For Al2InN3 (Cmc2_1), the biaxial strain in the (001) plane is varied until the volume per atom lies within 0.1 Å³ of 12.7 Å³. The volume per atom at each setting is calculated with PBE in VASP. Runs are available only at -1.5, 0, +1.5 and +3 %.

The search starts at +1.5 %, where the value is 12.4 Å³. Because stretching a crystal usually gives it more volume, a value that is too low calls for a move toward +3 %. That run gives 12.7 Å³. This is within the tolerance, and the search ends.